Searching crystals that contain mercury for a given formation energy

Among 11 crystals that contain mercury, I looked for one with a formation energy of −0.377 eV/atom to within 0.060 eV/atom, running SevenNet-l3i5 in SevenNet 0.13.0 on one candidate after the other. Every candidate has a known mean atomic mass, shown in the following table.

| candidate | structure | mean atomic mass (u) |
|---|---|---|
| Zn2CdHg3Se6 | P3m1 | 109.9 |
| MgHgF4 | Cmmm | 50.1 |
| Nb6HgSn | Pm-3 | 109.6 |
| Lu4MgHgS8 | F-43m | 84.4 |
| MgHgSe2 | R3m | 95.7 |
| BaHgSeO | Pm | 108.2 |
| MgZnHg2Te4 | I-4 | 125.2 |
| Hg5Te4Se | I-4m2 | 159.2 |
| MgHg2SeS2 | P3m1 | 94.8 |
| Zn3CdHgSe5 | Imm2 | 90.4 |
| Lu2HgS4 | spinel | 97.0 |

The choice follows a trend seen in earlier results for crystals that contain mercury: those with a higher mean atomic mass mostly have a higher formation energy as well.

For MgHg2SeS2, the first candidate, the result is −0.537 eV/atom. To bring the value up, the next candidate has a higher mean atomic mass: Lu2HgS4 (97.0 u). The result is −1.527 eV/atom. The value for Lu2HgS4 went away from the target despite its mean atomic mass, so that property alone does not settle it. The search goes on from here. Since the value falls short, a candidate with a higher mean atomic mass comes next. That is MgZnHg2Te4 (125.2 u), which gives −0.418 eV/atom. That is within the tolerance, so this crystal is the one being looked for.